At which pressure does the density of PbTiO3 (P4mm) come to 8.64 g/cm³, within 0.03 g/cm³? Calculations with PBEsol in CP2K answer this. No values are stored for settings other than 0, 4, 8 and 12 GPa.

First, at 0 GPa: 7.96 g/cm³. The value so far is too low. Since pressure raises the density, the next run uses 8 GPa, which gives 8.48 g/cm³. The last two runs, joined by a straight line, point to about 10.5 GPa. The nearest setting available is 12 GPa, and it gives 8.65 g/cm³. This is within the tolerance, so the search ends here.

All runs from the description above are collected here in the order of execution.

```
pressure (GPa),density (g/cm³)
0,7.96
8,8.48
12,8.65
```